**Searching crystals that contain selenium for a given transverse speed of sound**

Which of 15 crystals that contain selenium has a transverse speed of sound of 1.84 km/s, within 0.06 km/s? The transverse speed of sound is calculated with PBEsol in Quantum ESPRESSO, one candidate at a time. For all candidates the mean atomic mass is known in advance:

```json
[
  {"candidate": "MgMnTeSe", "structure": "Pmm2", "mean atomic mass (u)": 71.5},
  {"candidate": "ZnBe3Se4", "structure": "P-43m", "mean atomic mass (u)": 51.0},
  {"candidate": "LiSbSe2", "structure": "R-3m", "mean atomic mass (u)": 71.7},
  {"candidate": "Mg2TeSe", "structure": "Cm", "mean atomic mass (u)": 63.8},
  {"candidate": "ScRhSe", "structure": "half-Heusler", "mean atomic mass (u)": 75.6},
  {"candidate": "Sc2SeN", "structure": "P4/mmm", "mean atomic mass (u)": 45.7},
  {"candidate": "AlCd2AgSe4", "structure": "I-42m", "mean atomic mass (u)": 84.4},
  {"candidate": "Hg6Te3Se2S", "structure": "P3m1", "mean atomic mass (u)": 148.0},
  {"candidate": "Cd2SeS", "structure": "P3m1", "mean atomic mass (u)": 84.0},
  {"candidate": "Cd2TeSe", "structure": "P-4m2", "mean atomic mass (u)": 107.8},
  {"candidate": "ZnCdSe2", "structure": "P-4m2", "mean atomic mass (u)": 83.9},
  {"candidate": "Al2Se3", "structure": "R-3c", "mean atomic mass (u)": 58.2},
  {"candidate": "La4SeSO4", "structure": "C2/m", "mean atomic mass (u)": 73.1},
  {"candidate": "ZnCdSe2", "structure": "P3m1", "mean atomic mass (u)": 83.9},
  {"candidate": "Ga2Se2S", "structure": "Cm", "mean atomic mass (u)": 65.9}
]
```

For crystals that contain selenium, earlier results suggest that a higher mean atomic mass usually comes with a lower transverse speed of sound, so the choice follows that trend.

The first candidate is AlCd2AgSe4. Its transverse speed of sound comes out as 1.76 km/s.

The value is too low. Moving to a lower mean atomic mass, we calculate ZnCdSe2 (P3m1), whose mean atomic mass is 83.9 u, and obtain 1.88 km/s.

With a result this close to 1.84 km/s, this crystal is the one looked for, and the search is complete.